### Screening of crystals that contain indium by band gap

Which of 13 crystals that contain indium has a band gap of 0.540 eV, within 0.040 eV? The band gap is calculated with WC in GPAW for one candidate at a time. Structural relaxation preceded these calculations and was performed with r2SCAN.

The mean atomic mass of each candidate is already known and is listed below.

```
candidate          mean atomic mass (u)
In6SbAs5 (Pm)                     98.77
Ga5In2As7 (Cm)                    78.76
In2CdSnO6 (P-6m2)                 55.68
InAgW2O8 (P2/c)                   59.86
AlIn3As2P2 (Amm2)                 72.90
In2H2C (I-4m2)                    48.73
In2PN (P-3m1)                     68.66
InCu2BS4 (I-4)                    47.62
AlGaInSb3 (Cm)                    96.13
Al5InSb2As4 (Pm)                  66.08
GaIn5Sb3As3 (Cm)                 102.82
GaInAsP (R3m)                     72.61
Ga5InN6 (P3m1)                    45.62
```

Among crystals that contain indium, a higher mean atomic mass mostly goes with a smaller value of band gap, according to earlier results. The search makes use of this. The first candidate is In2CdSnO6, with a band gap of 0.000 eV. Because the result is too low, Ga5InN6 is calculated next. Its mean atomic mass of 45.62 u is lower, and it yields 0.664 eV. A straight line through the last two results places the target at a mean atomic mass of about 47.50 u. Of the remaining candidates, InCu2BS4 comes closest with 47.62 u, and it gives 1.085 eV. Against the rule of thumb, the result for InCu2BS4 lies further from the target. The mean atomic mass alone does not determine the outcome, so the search proceeds. To bring the value down, the next candidate is In2H2C, with a higher mean atomic mass of 48.73 u. Its result is 0.571 eV. This is the crystal that was looked for, and the search ends.